Setting the mean nearest-neighbour distance of GaAlAs2 (P-4m2) through the share of As replaced by Sb

This section finds the share of As replaced by Sb that gives GaAlAs2 (P-4m2) a mean nearest-neighbour distance of 2.6907 Å. The tolerance is 0.0100 Å. PBE calculations in the unnamed plane-wave code are used. The choice of setting is limited to 0, 25, 50, 75 and 100 %.

First run: 0 %, giving 2.4816 Å. The first run was at an end of the available range, and the result came out too low. This leaves settings on one side only. The next choice is 50 %, which gives 2.5447 Å. That moved toward the target but fell short. At 100 %, further on, the result is 2.6930 Å. This lies within the tolerance. The search stops here, after three runs. For exactly 2.6907 Å, interpolation between runs gives a setting of about 99.2 %.